On the choice of pressure that gives Si (Cmcm) a desired lattice parameter b

Calculations with PBE in CP2K are used to determine the pressure at which Si (Cmcm) attains a lattice parameter b of 10.52 Å, to within 0.01 Å. The search is confined to the settings 0, 2, 4, 6 and 8 GPa, since these are the only ones at which a run can be made.

Starting at 0 GPa, one obtains 10.76 Å. It is known that pressure usually shortens the lattice parameters. With the current value too high, this fixes the side on which the search must continue, and the run with 2 GPa returned 10.69 Å. A linear estimate from the last two results places the target at about 6.9 GPa, so the next run is made at 6 GPa, the closest setting available, and gives 10.58 Å. On a linear estimate based on the last two runs the target lies at roughly 8.2 GPa. Of the settings available, 8 GPa comes closest, and there the result is 10.53 Å. The value is within the tolerance, so the search stops at this point.